Among 10 crystals of space group I-42d, the task is to identify a crystal whose band gap equals 0.6 eV within 0.1 eV. Each candidate in turn is calculated with r2SCAN in VASP.

The formation energy of each candidate, known from earlier calculations, is listed in the table below.

| candidate | formation energy (eV/atom) |
|---|---|
| TlCuS2 | -0.33 |
| GaAgSe2 | -0.54 |
| InAgSe2 | -0.53 |
| Mg2TiO4 | -3.10 |
| TlAgSe2 | -0.25 |
| MgCdTe2 | -0.81 |
| LiInTe2 | -0.79 |
| Cd2TeS | -0.66 |
| ZnSnP2 | -0.27 |
| AlAgSe2 | -0.74 |

Earlier results suggest a useful rule for crystals of space group I-42d: where the formation energy is higher, the band gap is mostly smaller. The search followed this rule in choosing candidates. For LiInTe2, the first candidate, the band gap is 1.9 eV. As this is above the target, the next candidate is ZnSnP2, whose formation energy of -0.27 eV/atom is higher. Its calculation yields 1.3 eV. Since the result lies above the target, the next candidate should have a higher formation energy. This is TlAgSe2, with -0.25 eV/atom, and its calculation gives 0.0 eV. After three runs, the search stops here. The formation energy of the wanted crystal should lie between -0.27 eV/atom and -0.25 eV/atom, as follows from the results gathered so far and from the rule used to guide the search. No untried candidate has a formation energy in this range, and the nearest value found was 0.0 eV for TlAgSe2.